## Tuning the density of LiBiTeO6 (Imma) by biaxial strain in the (001) plane

Sought: the biaxial strain in the (001) plane at which LiBiTeO6 (Imma) has a density of 5.058 g/cm³, within 0.006 g/cm³. Calculated with PET-OMat-S+D3(BJ) in UPET. Runs are possible only at the following settings: 0, +0.5, +1 and +1.5 %.

Starting at +1.5 % gives 5.039 g/cm³. So far the result is too low, and because stretching a crystal usually lowers its density, the search moves to +1 %: 5.069 g/cm³. The search ends without a match. The results for +1 % and +1.5 %, which are neighbours, bracket 5.058 g/cm³, yet both fall outside the tolerance. The closest is +1 % at 5.069 g/cm³, and linear interpolation puts the target near +1.18 %.